Finding a crystal with a set maximum zone-centre phonon frequency without LO shift among crystals that contain scandium

My aim is a crystal among 14 crystals that contain scandium with a maximum zone-centre phonon frequency without LO shift of 665.1 cm⁻¹, give or take 20.0 cm⁻¹. I run PET-OMat-S calculations in UPET 0.3.1 for one candidate after another.

For every candidate I already have the mean atomic mass, given in this table.

```
candidate           mean atomic mass (u)
ScAgSe2 (P4/mmm)                   77.69
Ba2ScAsC (P-6m2)                   81.31
ScAlN2 (R3m)                       24.99
Y3Sc2Ga3N8 (Cm)                    42.37
LiScCo4Se8 (F-43m)                 65.67
Sc4AlGa3N8 (P3m1)                  33.00
ScAlAsP (Pmn2_1)                   44.46
ScTlAg2S4 (I-4)                    74.16
ScAl3Ga2N6 (P3m1)                  29.12
ScTaSbP (P-6m2)                    94.66
Sc5In2N7 (I4/mmm)                  39.46
Li2ScInI6 (Fm-3m)                  93.51
BaScSiH (P-6m2)                    52.84
La2Sc2InN5 (C2/m)                  55.26
```

To choose the next candidate, I relied on earlier results for crystals that contain scandium: in these, a higher mean atomic mass mostly comes with a lower maximum zone-centre phonon frequency without LO shift.

Starting with ScAlAsP, I get 391.8 cm⁻¹ for the maximum zone-centre phonon frequency without LO shift.

The value is too low. So the next pick is ScAlN2, whose mean atomic mass is lower, at 24.99 u. It gives 679.0 cm⁻¹.

This crystal is the one that matches the target of 665.1 cm⁻¹, so the search is complete.